## Dependence of the Fermi velocity of NiSi2 (fluorite) on biaxial strain in the (110) plane

Calculations with optB88-vdW, performed in CP2K 2026.2, are used to determine the biaxial strain in the (110) plane at which NiSi2 (fluorite) attains a Fermi velocity of 6.59 ×10⁵ m/s, within 0.02 ×10⁵ m/s. Before these calculations, the structures had been relaxed with PBEsol. The setting can take only the values 0, +1, +2 and +3 %, and no others are available for calculation.

A first calculation at +1 % gives a value of 6.87 ×10⁵ m/s. The result exceeds the target, but one run does not indicate the direction of change. A second run at +2 % gives 6.72 ×10⁵ m/s. The straight line through the two most recent points crosses the target at about +2.9 %. A run at +3 %, the nearest available setting, gives 6.60 ×10⁵ m/s. This result lies within the tolerance, and the search ended.